### Tuning the mean nearest-neighbour distance of Mo2N (R-3m) by shear strain between [0001] and [1-100]

We search for the shear strain between [0001] and [1-100] at which the mean nearest-neighbour distance of Mo2N (R-3m) reaches 2.1194 Å within 0.0010 Å, computing each run with PET-OMAD-S in UPET 0.3.1. The setup permits runs at 0, +1.12, +2.25 and +3.38 %. No intermediate or further settings enter the calculation.

The first run, at 0 %, gives 2.1297 Å.

The value from the first run is too high. That run used an extreme setting, so the search moves to the one side left open and tries +1.12 %. The result is 2.1193 Å. The value falls within the tolerance. We stop the search.